Locating the pressure that gives AlIn2N3 (Cmc2_1) a chosen volume per atom

This brief seeks the pressure that brings the volume per atom of AlIn2N3 (Cmc2_1) to 13.632 Å³ within 0.070 Å³, using SevenNet-0 in SevenNet 0.13.0. The choice of setting is confined to 0, 5, 10 and 20 GPa.

First run: 13.249 Å³ at 10 GPa. Current value: too low. As pressure lowers the volume per atom, the search turns to 0 GPa, which returns 14.052 Å³. A linear estimate from the last two runs puts the target near 5.2 GPa. The closest setting available, 5 GPa, gives 13.614 Å³. This is within the tolerance, so the search ends.